Question: which of 15 crystals that contain hafnium has a band gap of 3.03 eV, within 0.10 eV? The band gap is calculated for one candidate at a time, with PBEsol in CP2K 2026.2. All calculations start from structures relaxed with PBE. Candidates with their known mean atomic mass:

```
candidate           mean atomic mass (u)
Zr3HfSe8 (Amm2)                    90.33
NaLaHf2O6 (Fm-3m)                  61.49
Zr3HfO8 (Pmm2)                     48.35
HfSi5N8 (Pm)                       30.78
HfSn3O8 (P-4m2)                    55.22
Sr2HfTaO6 (P4/mcc)                 63.07
ZrHfTiSiO8 (I-4m2)                 39.47
HfTiO4 (C2/m)                      48.39
ZrHf2CN2 (C2)                      81.37
Zr3HfS8 (Pmmm)                     59.05
HfGeSnC (Pmm2)                     95.46
HfVO4 (I4_1md)                     48.90
CsLaZrHfO6 (Cm)                    63.75
Hf2SiSnO8 (I-4m2)                  52.65
KScHf2O6 (P4/mmm)                  53.70
```

Choice of candidate uses a trend from earlier results: among crystals that contain hafnium, those with a higher mean atomic mass mostly have a smaller band gap. First candidate: Zr3HfO8, with a band gap of 4.11 eV. Since the value is too high, a crystal with a higher mean atomic mass is chosen next. This is NaLaHf2O6, with 61.49 u, and it gives 2.98 eV. This crystal fits the target, and the search ends after two runs.